It is to be determined at which number of layers a band gap of 1.324 eV ± 0.010 eV is obtained for Ge2SeS (P2_1/m). rev-vdW-DF2 calculations are run in Quantum ESPRESSO for this. Only the settings 1, 2, 3 and 4 layers can be used for the runs.

First, 3 layers is tried. This gives 1.109 eV. The value is too low. Since the direction is not yet known, 1 layer is tried next, and 1.317 eV is obtained. Since the tolerance is satisfied, the search stops at this point, after two runs.